This search concerns BN (P6_3/mmc). We want its minimum direct gap to come to 3.300 eV, within 0.005 eV, by choosing the strain along [11-20] under uniaxial stress. Each setting is calculated with GFN1-xTB in tblite. The calculations can be done only at -1.6, -0.8, 0, +0.8 and +1.6 %.

We start at 0 %. The result is 3.349 eV.
The result is above the target. We do not yet know the direction. A second run at -1.6 % gives 3.397 eV.
Draw a straight line through the last two results. It meets the target near +1.63 %. The closest setting we can use is +1.6 %, which gives 3.303 eV.
This result matches 3.300 eV within the tolerance. So the search is complete.